The biaxial strain in the (0001) plane at which MgZnSn2O6 (R3) attains a given band gap

Which biaxial strain in the (0001) plane brings the band gap of MgZnSn2O6 (R3) to 1.91 eV, within 0.03 eV, was established by successive PBE+D3(BJ) calculations with CP2K 2026.2. Only the settings -2.4, -1.2, 0, +1.2 and +2.4 % can be examined, as the runs are restricted to these values.

The first calculation, at 0 %, gives 1.69 eV. This is too low, and a single run does not show in which direction to move, so a second calculation is made at +1.2 %. It gives 1.56 eV.

Drawing a straight line through the last two points suggests a setting of about −2.0 %. The calculation at −2.4 %, the nearest possible value, gives 1.92 eV. That result falls within the tolerance, which brought the search to an end.

The complete series of runs, in the order in which it was carried out, is given in the following table.

\begin{tabular}{lr}
\hline
strain (\%) & band gap (eV) \\
\hline
0 & 1.69 \\
1.2 & 1.56 \\
-2.4 & 1.92 \\
\hline
\end{tabular}